### Which of the films that contain magnesium reaches a wanted density of states near the Fermi level

Here I try to find, out of 13 films that contain magnesium, one whose density of states near the Fermi level is 0.289 states/eV per atom within 0.030 states/eV per atom. Each candidate is calculated separately with PBE in VASP 6.6.1. Earlier calculations provide the mean nearest-neighbour distance for each candidate, as follows.

| candidate | crystal structure | film | mean nearest-neighbour distance (Å) |
|---|---|---|---|
| Mg5In(10-10) | P-62m | 19.2 Å | 3.1446 |
| Mg5Ge(10-10) | R32 | 4.7 Å | 2.9271 |
| Mg3Ru2(001) | P4_132 | 7.0 Å | 2.6260 |
| LiMg2Ag(110) | Heusler | 11.8 Å | 2.8515 |
| MgAl2(0001) | CdI2 type | 14.3 Å | 2.9393 |
| MgAlAg2(110) | Heusler | 4.6 Å | 2.7936 |
| Mg7Ag2Au3(0001) | – | 13 Å, Ag at the surface | 2.7051 |
| SrMg(110) | CsCl type | 8.9 Å | 3.5593 |
| LaMgHg2(110) | Heusler | 7.9 Å | 3.1526 |
| Mg2ZnCuO4(001) | – | 9 Å, Cu at the surface | 2.1172 |
| MgCu2O3(010) | Pmmn | 19.0 Å | 1.9587 |
| MgPd(110) | CsCl type | 9.0 Å | 2.7176 |
| Li2Mg2Sc(110) | – | 9 Å, Sc at the surface | 2.9534 |

Among films that contain magnesium, those with a larger mean nearest-neighbour distance have mostly shown a higher density of states near the Fermi level in earlier results. I relied on this when selecting candidates.

For Mg5In(10-10), the first candidate, I get 0.480 states/eV per atom. To bring the value down, I pick Mg5Ge(10-10), with a smaller mean nearest-neighbour distance (2.9271 Å), and get 0.546 states/eV per atom. The result for Mg5Ge(10-10) moved away from the target, against the rule of thumb, so the mean nearest-neighbour distance is not all that counts. I continue the search. To bring the value down, I pick Mg7Ag2Au3(0001), with a smaller mean nearest-neighbour distance (2.7051 Å), and get 0.409 states/eV per atom. A linear estimate from the last two results points to a mean nearest-neighbour distance near 2.5106 Å. The closest remaining candidate is Mg3Ru2(001), at 2.6260 Å, which gives 0.534 states/eV per atom. Contrary to the rule of thumb, Mg3Ru2(001) took the value further from the target. The mean nearest-neighbour distance clearly does not decide everything, and I go on. To bring the value down, I pick Mg2ZnCuO4(001), with a smaller mean nearest-neighbour distance (2.1172 Å), and get 0.283 states/eV per atom. This crystal meets the target of 0.289 states/eV per atom, which ends the search.